Calculations with PET-OMAD-S in UPET 0.3.1 are used to find at which share of Ta replaced by Hf the Poisson's ratio of TaC (rock salt) equals 0.2639, within 0.0030. Calculations are available only at 0, 25, 50, 75 and 100 %.

The first run, at 100 %, gives 0.2148. At the first setting, which lies at the edge of the range, the value was too low. The search continues on the only side left, with 75 %, and the result is 0.2240. The last step helped but fell short, so 50 %, further on, comes next. It yields 0.2404. By a linear estimate from the last two runs, the target lies at about 14 %. The closest setting that can be used is 25 %, and it gives 0.2654. The result is within the tolerance, and with that the search is complete after four runs.